# A worked search: band gap across crystals of space group I-42m

Here we search among crystals. There are 15 crystals of space group I-42m to choose from. We want a band gap of 2.488 eV (within 0.200 eV). Each calculation uses SIESTA with PBEsol and covers one candidate. Each candidate's mean atomic mass is known in advance. The table gives it:

| candidate | mean atomic mass (u) |
|---|---|
| Al4GeSb2Se | 62.9 |
| HfTi3O8 | 37.5 |
| CaLi2SiO4 | 18.3 |
| Mn4CoNiCu2Sb4 | 79.3 |
| In4GeSb2Se | 106.8 |
| NaMg2AlSe4 | 51.8 |
| Cu2ZnSnSe4 | 78.4 |
| Ga4GeSb2Se | 84.3 |
| SrCaTi2O6 | 31.9 |
| CdCu2SnTe4 | 108.6 |
| In8As7P | 92.1 |
| NaHf2BiO6 | 68.5 |
| Ga3InP4 | 56.0 |
| GaIn3Te4 | 115.6 |
| Li3PO4 | 14.5 |

Among crystals of space group I-42m, a higher mean atomic mass mostly goes with a smaller band gap. This guides our choice.

1. The first candidate is GaIn3Te4. Its band gap comes out at 0.000 eV.
2. Since the value is too low, a crystal with a lower mean atomic mass is chosen next. This is Mn4CoNiCu2Sb4, with 79.3 u, and it gives 0.000 eV.
3. To bring the value up, the next candidate has a lower mean atomic mass: HfTi3O8 (37.5 u). The result is 2.463 eV.

So this is the crystal that matches the target of 2.488 eV. The search ends.